## Adjusting pressure to reach a set maximum zone-centre phonon frequency without LO shift for NaYS2 (R-3m)

The pressure is sought at which NaYS2 (R-3m) has a maximum zone-centre phonon frequency without LO shift of 274.6 cm⁻¹ (tolerance 0.5 cm⁻¹). Runs are done with PBEsol in VASP. Runs can only be made at the following settings: 0, 0.5, 1 and 2 GPa.

The first run, at 0 GPa, gives 272.1 cm⁻¹. With 1 GPa, the next run gives 276.6 cm⁻¹. This follows from the first run, which used the outermost setting and returned a value that was too low, so only one side of the range was left to search. A straight line through the last two runs reaches the target at about 0.56 GPa. The nearest available setting, 0.5 GPa, gives 274.3 cm⁻¹. This agrees with the target within tolerance, which ends the search.